Here, 10 crystals that contain carbon are candidates. One of them should have an elastic constant C12 of 197 GPa, within 6 GPa. The candidates are calculated one by one with PET-OMAD-S, using UPET 0.3.1.

The volume per atom of each candidate is known from earlier calculations. The values are listed below.

```json
[
  {"candidate": "TaNbWC3", "structure": "P3m1", "volume per atom (Å³)": 10.7},
  {"candidate": "LuMgAlC2", "structure": "P-4m2", "volume per atom (Å³)": 14.8},
  {"candidate": "Ge2Sn5C3", "structure": "R3m", "volume per atom (Å³)": 20.3},
  {"candidate": "Lu3TlC", "structure": "Pm-3m", "volume per atom (Å³)": 21.1},
  {"candidate": "Zr2VC3", "structure": "P-3m1", "volume per atom (Å³)": 11.3},
  {"candidate": "SiGePbC", "structure": "R3m", "volume per atom (Å³)": 19.7},
  {"candidate": "Ta5Nb3C8", "structure": "R3m", "volume per atom (Å³)": 11.0},
  {"candidate": "YB2C2", "structure": "P4/mbm", "volume per atom (Å³)": 10.0},
  {"candidate": "TaNbC2", "structure": "P3m1", "volume per atom (Å³)": 11.0},
  {"candidate": "TaNb2C3", "structure": "P-6m2", "volume per atom (Å³)": 11.3}
]
```

Earlier results for crystals that contain carbon show that those with a larger volume per atom mostly have a lower elastic constant C12. This is used to guide the choice.

A first calculation is made for TaNbC2. It gives 176 GPa. The value is too low. The next candidate, YB2C2, has a smaller volume per atom (10.0 Å³). For it, 197 GPa is obtained. The crystal sought has therefore been found.